The question is which of 9 crystals that contain vanadium reaches a bulk modulus of 267.3 GPa, to within 10.0 GPa. Each candidate is calculated separately with LDA, using CP2K 2026.2.

The following table gives the volume per atom of the candidates, taken from earlier calculations.

```
candidate         volume per atom (Å³)
VI2 (CdI2 type)                   29.9
VC (rock salt)                     8.6
VSi2 (P6_222)                     12.2
VCo2Si2 (I4/mmm)                  11.7
VSi2 (P6_422)                     12.2
TiVCN (P4/mmm)                     8.9
VN (rock salt)                     8.3
Y2VAsO8 (I-4m2)                   12.7
VSe2 (CdI2 type)                  18.5
```

Among crystals that contain vanadium, a larger volume per atom mostly goes with a lower bulk modulus, as earlier results show. We use this to choose among the candidates. First, TiVCN is calculated. The result is a bulk modulus of 327.8 GPa. This is too high, so the next candidate should have a larger volume per atom. We take VSi2 (P6_222), whose volume per atom is 12.2 Å³. It gives 193.1 GPa. Linear estimate from the last two results: volume per atom about 10.4 Å³. The nearest remaining candidate, VCo2Si2 at 11.7 Å³, gives 213.6 GPa. No crystal was found. To see why the search stops, compare two facts. First, the results so far and the search rule require a volume per atom between 8.9 Å³ and 11.7 Å³. Second, none of the candidates not yet tried lies in that range. The result nearest to the range was 213.6 GPa, for VCo2Si2.